**Tuning the product of resistivity and mean free path of Ta2C (CdI2 type) by pressure**

For Ta2C (CdI2 type), I need the pressure that brings the product of resistivity and mean free path to 22.29 ×10⁻¹⁶ Ω m², within 0.06 ×10⁻¹⁶ Ω m². The runs use PBE in VASP 6.6.1. I have no settings other than 0, 5, 10, 15 and 20 GPa to work with.

Starting point 0 GPa. Result: 23.03 ×10⁻¹⁶ Ω m². Since the first run sat at an extreme setting and gave too high a value, only one direction is left to search. The next run used 10 GPa. It gave 22.27 ×10⁻¹⁶ Ω m². This result is within the tolerance, so no further runs are needed. An interpolation between runs puts 22.29 ×10⁻¹⁶ Ω m² at about 9.74 GPa.